### Locating the pressure at which AlGa2InO6 (R3) reaches a target volume per atom

Calculations with PBEsol in VASP determine at which pressure the volume per atom of AlGa2InO6 (R3) comes to 9.80 Å³ within 0.01 Å³. The available settings are limited to 0, 2, 4 and 6 GPa.

At 0 GPa, the first calculation yields 10.08 Å³. The current value is too high. Since pressure lowers the volume per atom, the next run uses 4 GPa and gives 9.89 Å³. From a straight line through the two most recent runs, the target lies at roughly 5.9 GPa. At 6 GPa, the closest available setting, we find 9.80 Å³. This satisfies the tolerance, and the search concludes.